The following runs, performed with PBE in VASP, seek the biaxial strain in the (0001) plane that brings the volume per atom of AlGaCu2O4 (P-3m1) to 11.021 Å³, with a tolerance of 0.030 Å³. Calculations are available only at the following settings: 0, +1, +2 and +3 %.

The initial setting is 0 %, and the corresponding result is 10.842 Å³. So far the result is too low. It is known that stretching a crystal usually gives it more volume. The search therefore moves to +1 %, which yields 11.019 Å³. The deviation from the target is within the tolerance, and the search stops here.